**Locating a crystal with a given electron affinity among films that contain zinc**

In this exercise, the electron affinity of 10 films that contain zinc is calculated one candidate at a time, using PBE+D3(BJ) in SIESTA, until one comes within 0.100 eV of 2.719 eV. The crystal structures had been relaxed with PBEsol before these calculations were carried out.

Earlier calculations have already provided the band gap for all the candidates, which are listed here.

| candidate | crystal structure | film | band gap (eV) |
|---|---|---|---|
| ZnSb2O6(001) | P4_2/mnm | 18.7 Å | 0.625 |
| MgZn2CdO4(010) | Cm | 6.6 Å | 1.596 |
| ZnGa2S4(101) | I-42m | 4.6 Å | 2.120 |
| MgZnO2(11-20) | R3m | 8.1 Å | 2.079 |
| ZnTe(10-10) | wurtzite | 3.7 Å | 2.641 |
| Mg3ZnSe4(11-20) | R-3m | 3.8 Å | 3.043 |
| MgZn3S4(100) | Pmn2_1 | 5.7 Å | 3.309 |
| MgZnSeS(11-20) | R3m | 4.0 Å | 3.074 |
| ZnCdHg4Se6(010) | Cm | 6.4 Å | 1.339 |
| ZnSnO3(001) | C2/m | 11.8 Å | 1.646 |

Previous work on films that contain zinc shows that a larger band gap mostly comes with a smaller electron affinity, which gives us a sensible order in which to try the candidates.

Our first candidate, ZnGa2S4(101), gives 3.979 eV.

The value lies above the target, and the next choice is therefore Mg3ZnSe4(11-20), with a larger band gap of 3.043 eV. Its result is 3.184 eV.

The result is above the target, so we move to a crystal with a larger band gap. We choose MgZn3S4(100) (3.309 eV), which gives 2.712 eV.

The result for MgZn3S4(100), 2.712 eV, is close enough to 2.719 eV, and the search ends after three runs.